At which biaxial strain in its plane does the film height of GeBiSbTe4 (single layer) reach 10.839 Å, within 0.020 Å? We answer this with PBEsol calculations in VASP 6.6.1. The choice is limited to 0, +1, +2 and +3 %, the only settings at which runs can be made.

The search begins at +1 %, which gives 10.929 Å. Too high. To learn which way to move, we run a second time at 0 % and get 11.036 Å. A linear estimate from the last two runs points to about +1.8 %, so we run at +2 %, the closest setting, and get 10.830 Å. 10.830 Å at +2 % meets the target. In total we needed three runs.